We wanted to find the biaxial strain in its plane at which WSeS (single layer) had a mean nearest-neighbour distance of 2.478 Å, give or take 0.001 Å. For that we ran SevenNet-l3i5 in SevenNet 0.13.0. Only the settings 0, +0.8, +1.6 and +3.2 % are admissible for the calculations.

At 0 %, the starting point, the calculation gave 2.467 Å.

At this point the value was too low. We knew that stretching a crystal usually moves its atoms apart, so we moved to +1.6 %, which gave 2.478 Å.

This result was close enough to the target of 2.478 Å, and the search ended after two runs.